This section searches 11 crystals that contain tin for a transverse speed of sound of 2.65 km/s ± 0.06 km/s. Calculations use PET-MAD-S 1.6 in UPET, one candidate at a time. Mean atomic mass is already known for each candidate:

```
candidate    structure  mean atomic mass (u)
Si5GeSnC5           Cm                  32.7
SnPb2TeSe2      I4/mmm                 136.4
Cd2SnS3         P2_1/m                  73.3
Mg4Cu3AuSn4      P-43m                  80.0
GaGeSn2             Cm                  94.9
Si4GeSn3            Pm                  67.6
CdSnPb2S4       P4/mmm                  96.7
InAuPtSn          P3m1                 156.4
SiGe3Sn2          Imm2                  80.6
KSnP            P6_3mc                  62.9
Cs2SnI6          Fm-3m                 127.3
```

For crystals that contain tin, earlier results indicate that the transverse speed of sound is mostly lower where the mean atomic mass is higher. Candidates are selected accordingly.

Candidate 1: GaGeSn2, result 1.78 km/s.

The result falls short of the target. The next choice, KSnP, has a lower mean atomic mass of 62.9 u and gives 2.37 km/s.

The value is too low. Si5GeSnC5, whose mean atomic mass is lower at 32.7 u, is calculated next and gives 5.31 km/s.

The search ended without a match. Based on the results so far and the rule that guided the search, the wanted crystal should have a mean atomic mass between 32.7 u and 62.9 u. None of the untried candidates lies in that range. The closest result was that of KSnP, at 2.37 km/s.